# Selecting from crystals that contain nitrogen by minimum direct gap

We search among 14 crystals that contain nitrogen for one with a minimum direct gap of 5.5 eV within 0.2 eV, computing one candidate at a time with LDA in ABINIT. We take the formation energy of each candidate from earlier calculations and collect it in the table below.

```
candidate    structure  formation energy (eV/atom)
BN                Fmm2                      −1.547
Si3N4           P6_3/m                      −1.524
GaAlN2              Pm                      −1.301
AlN               Pa-3                      −1.369
InBN2            I-42d                      −0.606
BN         zinc blende                      −1.611
YSc2Ga2N5         Imm2                      −1.381
Al3As2N          I-4m2                      −0.605
ScGa5N6           P3m1                      −0.984
GaAlN2            P3m1                      −1.299
AlN          NiAs type                      −1.517
InAlN2           P-4m2                      −0.929
ScAlIn2N4         R-3m                      −0.911
GaAlN2           P-4m2                      −1.291
```

Among crystals that contain nitrogen, a higher formation energy has mostly gone together with a smaller minimum direct gap in earlier results, and the search makes use of this.

We start with GaAlN2 (P3m1). The calculation gives 3.1 eV. Too low. Next comes BN (zinc blende), with a lower formation energy of −1.611 eV/atom. We obtain 8.9 eV. From a linear estimate through the last two points, the target lies at a formation energy of about −1.428 eV/atom. YSc2Ga2N5, at −1.381 eV/atom, comes closest and returns 0.9 eV. Drawing a straight line through the last two results, we expect the target at a formation energy of about −1.513 eV/atom. The nearest candidate left is AlN (NiAs type) (−1.517 eV/atom), which yields 5.5 eV. This crystal is the one the search looks for, and the search ends after four runs.